At which strain along [110] under uniaxial stress does the volume per atom of ZnO (zinc blende) come to 11.53 Å³, within 0.01 Å³? LDA calculations in CP2K were used to find out. Runs were restricted to -1.2, 0, +1.2 and +2.4 %.

The search started at 0 %, which gave 11.50 Å³. It was known that stretching a crystal usually gives it more volume. As the current value was too low, the search moved to +2.4 %, which gave 11.55 Å³. A straight line through the last two runs reached the target at about +1.4 %. The nearest available setting was +1.2 %, which gave 11.53 Å³. The result met the target of 11.53 Å³ within the tolerance, so no further runs were made.